Which pressure brings the density of AlGaB2N4 (P3m1) to 3.990 g/cm³, within 0.020 g/cm³, can be answered with PBE+D3(BJ) calculations in VASP 6.6.1, and that is what was done here. Runs are only possible at 0, 2, 4 and 8 GPa, so the answer has to come from one of those settings.

Starting at 0 GPa, the calculation yields 3.566 g/cm³. The value so far is too low, and since pressure raises the density, the next setting to try is 2 GPa, which gives 3.715 g/cm³. Following a linear estimate based on the last two runs, the target lies near 5.7 GPa. The nearest available choice, 4 GPa, gives 3.823 g/cm³. A linear estimate from the last two results points to roughly 7.1 GPa. Running at 8 GPa, the nearest setting to that, gives 3.991 g/cm³. That meets the target within the tolerance, so we can stop here.